Out of 11 crystals that contain nickel, we want the one with a density of 9.624 g/cm³, within 0.200 g/cm³. Candidates are calculated in turn with PBEsol, using VASP 6.6.1. Here is the mean atomic mass of every candidate, which we know beforehand.

| candidate | mean atomic mass (u) |
|---|---|
| MnNi2Hg (Heusler) | 93.23 |
| Ni2AgGe (Heusler) | 74.47 |
| Fe2NiRu (R-3m) | 67.86 |
| Al5CoNi4 (P4/mmm) | 42.86 |
| ZrNiRuSi2 (I-4m2) | 61.43 |
| Fe3CoNiPt3 (P2/m) | 108.80 |
| Fe2Co2Ni2PdPt (Pmmm) | 81.06 |
| HfNiO3 (R3c) | 57.04 |
| CaNi4O8 (R-3m) | 30.99 |
| SrNi2Ge2 (I4/mmm) | 70.05 |
| Fe3Co4Ni (Amm2) | 57.74 |

In earlier results for crystals that contain nickel, the density was mostly higher where the mean atomic mass was higher. This tells us which candidate to try next. The first calculation, for CaNi4O8, gives a density of 4.393 g/cm³. That is too low, so the next pick has a higher mean atomic mass: SrNi2Ge2, at 70.05 u. It gives 6.705 g/cm³. The result falls short, so we pick MnNi2Hg, whose mean atomic mass is higher at 93.23 u. We get 11.622 g/cm³. The linear estimate from the last two results is a mean atomic mass of about 83.81 u. Of those left, Fe2Co2Ni2PdPt is nearest at 81.06 u: 11.364 g/cm³. Too high, which points to a lower mean atomic mass. Ni2AgGe, at 74.47 u, gives 9.726 g/cm³. This is the crystal we were after, found after five runs.